The runs below search 9 crystals of space group P4mm for one with a formation energy of -0.80 eV/atom, within 0.07 eV/atom. Candidates are taken in turn, and each is calculated with vdW-DF-C09 in SIESTA 5.4.2.

The table below shows the volume per atom of every candidate, as known from earlier calculations.

```
candidate,volume per atom (Å³)
CdSn5O6,17.3
MgTiSe3,27.1
ZnSn5O6,17.0
ZrTiPb2O6,13.4
HfTiPb2O6,13.2
MgSn5O6,17.3
CuSn5O6,16.5
MgTiO3,12.1
Sr2ZrTiO6,13.1
```

The choice of candidates followed a trend seen in earlier results for crystals of space group P4mm, where a larger volume per atom mostly comes with a higher formation energy. Calculating CdSn5O6 first yields a formation energy of -1.40 eV/atom. That result is too low, so the next candidate is a crystal with a larger volume per atom: MgTiSe3, whose volume per atom is 27.1 Å³. It gives -0.83 eV/atom. This crystal is the one that was looked for, and the search stopped here.